Substitution energy among antimony-doped crystals

Which of 10 antimony-doped crystals has a substitution energy of 1.215 eV, within 0.200 eV? Candidates are calculated one by one with PBEsol in the unnamed plane-wave code.

Earlier calculations supply change in volume per atom for all candidates, listed below.

```
candidate    crystal structure                      defect  change in volume (%)
Si2GeSn                  P-6m2  Sb-doped, cell of 32 atoms                 0.171
BP                    wurtzite  Sb-doped, cell of 72 atoms                 1.295
Si2Ge3SnN8                 R3m  Sb-doped, cell of 28 atoms                 4.760
PtSe                  P4_2/mmc  Sb-doped, cell of 32 atoms                 1.131
AuPdSn8                   C222  Sb-doped, cell of 30 atoms                 0.034
Cu3AsS4                 Pmn2_1  Sb-doped, cell of 32 atoms                 2.681
Al2Ga3As5                  R3m  Sb-doped, cell of 40 atoms                 1.231
MgCN2                 P6_3/mmc  Sb-doped, cell of 72 atoms                 2.768
Ga2Ag2Te3S                  C2  Sb-doped, cell of 32 atoms                −0.115
MgZn6Te2Se5                R3m  Sb-doped, cell of 42 atoms                 1.058
```

Among antimony-doped crystals, earlier results link a larger change in volume per atom to a higher substitution energy in most cases. The search uses this to pick the next candidate.

Starting point Sb-doped MgCN2, result 6.032 eV.

Result too high. Next candidate Sb-doped Ga2Ag2Te3S, change in volume per atom −0.115 %, smaller than before. Result 1.024 eV.

Match found after two runs: this is the crystal that was sought.